For 13 crystals of four elements, the task is to find one whose formation energy equals -1.15 eV/atom within 0.10 eV/atom, by calculating the formation energy of single candidates in GPAW with PBE.

The table below lists the candidates together with their mean atomic mass, which is available beforehand.

| candidate | structure | mean atomic mass (u) |
|---|---|---|
| Ba2TaPS6 | R-3 | 67.9 |
| BaSrTi2O6 | Amm2 | 41.7 |
| GaNiCuPt | F-43m | 96.8 |
| BaSrZn2Ge2 | P-6m2 | 83.5 |
| ZrSi2Ge4Pb | Pm | 80.6 |
| Sn8Te3Se3S2 | Pmm2 | 102.1 |
| CdHgTeS | P2 | 118.2 |
| Sr2RuS2O2 | Imm2 | 53.2 |
| LaFeSO2 | P4/mmm | 51.8 |
| AlGa4In3As8 | Pm | 78.1 |
| BaHf2SnO6 | Amm2 | 70.9 |
| Na2SbH2Cl | Pm | 34.2 |
| GeBiSbSe4 | I-4m2 | 102.8 |

Earlier results for crystals of four elements show that those with a higher mean atomic mass mostly have a higher formation energy. This is used to guide the choice of candidates.

The search begins with BaSrZn2Ge2, giving -0.49 eV/atom. As the last result is too high, Ba2TaPS6, with a lower mean atomic mass (67.9 u), was calculated next and gave -1.12 eV/atom. This is within the tolerance of the target, so this crystal is the one sought, and the search was ended after two runs.